Calculations in VASP with PBE are used here. They should find the share of As replaced by P at which Al2BiAs (R3m) reaches a volume per atom of 27.489 Å³, within 0.080 Å³. Each run must use one of the listed settings. These are 0, 25, 50, 75 and 100 %.

The search begins at 50 %, with a result of 27.259 Å³.

Too low, then. With one run, the direction is not yet clear. We try 75 % next and get 26.845 Å³.

Draw a straight line through the last two results. It hits the target at about 36 %. We run the nearest setting, 25 %, and get 27.679 Å³.

At this point the search stops. Neither 25 % nor 50 % is within the tolerance, although 27.489 Å³ lies between their results. The two are neighbours. Closest is 25 %, with 27.679 Å³. Interpolating linearly gives about 36 % for the target.